**Crystals that contain yttrium with a specified formation energy**

Which of the 10 crystals that contain yttrium has a formation energy of -2.921 eV/atom, to within 0.100 eV/atom? Calculations with PBE in CP2K 2026.2 answer this, taking one candidate at a time. Known mean nearest-neighbour distance of the candidates (earlier calculations):

```
candidate            mean nearest-neighbour distance (Å)
YRu2ReSi2 (Cmmm)                                   2.563
Y2ScGaN4 (R-3m)                                    2.306
Lu2Y2SO5 (C2)                                      2.234
YAlInAs3 (I4mm)                                    2.729
LaYRu4Sb4 (C2/m)                                   2.765
YGaN2 (P4/mmm)                                     2.334
YAl2Ga4SbN8 (I-4m2)                                1.995
LaLuY2O6 (Pm)                                      2.272
Y2SiGeO7 (Cm)                                      1.796
Y3GaN4 (P-43m)                                     2.146
```

Rule from earlier results, limited to crystals that contain yttrium: a larger mean nearest-neighbour distance mostly goes with a higher formation energy. This rule guides the choice.

Y3GaN4 is calculated first. Its formation energy is -1.103 eV/atom. The result exceeds the target. The next candidate has a smaller mean nearest-neighbour distance: Y2SiGeO7 (1.796 Å), giving -2.856 eV/atom. This is the crystal sought. The search is complete after two runs.